Using PBEsol in CP2K, we go through 9 crystals of space group I4/mmm that contain oxygen one by one, looking for a minimum direct gap of 1.21 eV within 0.06 eV.

The table below lists the volume per atom for each candidate, taken from earlier calculations.

| candidate | volume per atom (Å³) |
|---|---|
| Zr2Hf3O10 | 10.6 |
| Sr2TiO4 | 13.5 |
| Ba2GeO4 | 15.3 |
| Ca2GeO4 | 11.9 |
| Ba2SnO4 | 17.0 |
| Ba2SiO4 | 14.2 |
| Sr4As2O | 27.4 |
| Hf2Pb3O7 | 14.8 |
| Y2MgO4 | 11.9 |

Among crystals of space group I4/mmm that contain oxygen, a larger volume per atom has mostly gone with a smaller minimum direct gap in earlier results. We use that to guide the choice.

First up is Ba2SiO4, with a minimum direct gap of 3.38 eV. The result is too high, so the next volume per atom should be larger. Sr4As2O has 27.4 Å³. It gives 1.22 eV. The calculation for Sr4As2O gives 1.22 eV and meets the target. The search took two runs.